Our question concerns Al2GaIn3Sb6 (Cm): which strain along [100] under uniaxial stress yields a mean nearest-neighbour distance of 2.698 Å within 0.001 Å? We proceed by running SevenNet-l3i5+D3(BJ) calculations in SevenNet 0.13.0. Calculations are available only at -2.4, -1.2, 0, +1.2 and +2.4 %, so the answer has to be one of these settings.

We begin at 0 % and obtain 2.702 Å.

At present the result is too high. We know that stretching a crystal usually moves its atoms apart, and this points towards −1.2 %. That setting gives 2.696 Å.

Here the search finds no suitable setting. 2.698 Å falls between the results of −1.2 % and 0 %, two neighbouring settings, and both lie outside the tolerance. The closest result is that of −1.2 %, namely 2.696 Å, and a linear interpolation suggests −0.8 %.